# Screening of crystals with the rock-salt structure that contain oxygen for a chosen lattice parameter a

The question here is which of 14 crystals with the rock-salt structure that contain oxygen has a lattice parameter a of 4.29 Å, within 0.06 Å. I calculated the lattice parameter a for one candidate at a time with r2SCAN in VASP.

The mean atomic mass of each candidate is already known and is listed below.

| candidate | mean atomic mass (u) |
|---|---|
| PbO | 111.6 |
| CoO | 37.5 |
| EuO | 84.0 |
| ZnO | 40.7 |
| MgO | 20.2 |
| NdO | 80.1 |
| YO | 52.5 |
| CdO | 64.2 |
| BaO | 76.7 |
| FeO | 35.9 |
| LaO | 77.5 |
| SnO | 67.4 |
| RbO | 50.7 |
| BeO | 12.5 |

Earlier results show a tendency among crystals with the rock-salt structure that contain oxygen: a higher mean atomic mass mostly goes with a larger lattice parameter a. This served as a guide for the choice.

A first calculation for BaO gave 5.58 Å.

This is too high, so I turned to a crystal with a lower mean atomic mass: MgO, whose mean atomic mass is 20.2 u. It gave 4.20 Å.

As the result was below the target, the next candidate needed a higher mean atomic mass. FeO, with 35.9 u, gave 4.26 Å.

That places the crystal within the tolerance, and the search among the candidates ended there.